**Searching crystals that contain germanium for a target minimum direct gap**

The question here is which of 15 crystals that contain germanium has a minimum direct gap of 4.392 eV, within 0.100 eV. We calculate the minimum direct gap for one candidate at a time, using GLLB-SC in GPAW 26.7.0. Before these calculations, the structures were relaxed with a different method, rVV10. The mean atomic mass is known beforehand for all candidates and is given in the following table.

```
candidate      structure  mean atomic mass (u)
Ge3Sn3Te3SeS2         Cm                    92
Sc2Ge2S5           P-3m1                    44
GeBi2Sb2Se7         P3m1                   107
Ge3SnTeSe3            Pm                    88
Ge2SeS            P2_1/m                    64
In3GeSbSe7          P3m1                    91
GeSb4Te7           P-3m1                   121
GePbI2Br2           P2/m                   116
GeSnBi4Se8          C2/m                   119
GeS                 Pnma                    52
Ge4NClF4              Cm                    42
ScGe2SbTe5          P3m1                   106
CdGe2Br6           P-3m1                    82
HfTiGe2Te8            Cm                   116
CdGe2I6            P-3m1                   113
```

In crystals that contain germanium, as earlier results show, the minimum direct gap mostly decreases as the mean atomic mass becomes higher. This served as our guide in the search.

We start with HfTiGe2Te8, which gives 0.545 eV.

Too low, so we move to a lower mean atomic mass. The candidate Ge4NClF4 has 42 u and gives 4.443 eV.

This is the crystal we were looking for, so the search ends here.